## Crystals that contain tungsten with a given longitudinal speed of sound

Target: a longitudinal speed of sound of 4.972 km/s (within 0.080 km/s) among 11 crystals that contain tungsten. Candidates are calculated one at a time with EAM using LAMMPS. Known volume per atom of the candidates, from earlier calculations:

```
candidate  structure  volume per atom (Å³)
Ta3WMo2       P4/mmm                16.735
Ta3W           Fm-3m                17.339
AlWMo2          Imm2                16.208
TiTa2W3         P2/m                16.757
Ta3WMo2         Amm2                16.723
WMo3          P4/mmm                15.755
WMo6            C2/m                15.699
Ta7W            P2/m                17.679
W2Mo5           R-3m                15.779
Ta3W4             R3                16.651
WMo6             R-3                15.696
```

In earlier results for crystals that contain tungsten, those whose volume per atom is larger mostly have a lower longitudinal speed of sound. The selection follows this rule, restricted to crystals that contain tungsten. Starting with TiTa2W3, the calculated longitudinal speed of sound is 4.702 km/s. The next candidate, Ta3W4, has a smaller volume per atom of 16.651 Å³ and gives 4.707 km/s. The result falls short of the target. Next is W2Mo5, whose volume per atom is smaller at 15.779 Å³, and it gives 6.095 km/s. Above target, so a larger volume per atom is needed. AlWMo2, at 16.208 Å³, gives 5.510 km/s. Search result: none. The expected volume per atom lies between 16.208 Å³ and 16.651 Å³, according to the search rule and the values computed so far. None of the untried candidates has a volume per atom in this range. The closest value, 4.707 km/s, belongs to Ta3W4.